## Setting the band gap of Cs2O (R-3m) by varying the biaxial strain in the (0001) plane

At which biaxial strain in the (0001) plane does the band gap of Cs2O (R-3m) come to 0.654 eV, within 0.006 eV? This is determined with PBE in VASP 6.6.1. No settings other than -3, -2, -1 and 0 % were considered in the runs.

At 0 %, the first run yields 0.537 eV. Since the value at the extreme setting was already too low, the search is limited to the settings on one side. −1 % is tried next and gives 0.573 eV.

From the last two runs, a straight line suggests about −3.3 %. The closest setting available is −3 %, which yields 0.652 eV. The target of 0.654 eV is met within the tolerance, and the search is stopped.